# Setting the maximum gap near the Fermi level of C (diamond) through the choice of share of C replaced by N

At which share of C replaced by N does the maximum gap near the Fermi level of C (diamond) come to 7.611 eV, within 0.008 eV? This is determined with non-SCC DFTB in DFTB+ 25.1. Runs exist for 0, 1.85, 3.12 and 6.25 % and for no other setting.

At 0 %, the first run yields 7.756 eV.

With the first run at an end of the range and its value too high, the remaining candidates all lie on one side. 3.12 % comes next and yields 7.613 eV. This meets the target within tolerance, which ends the search.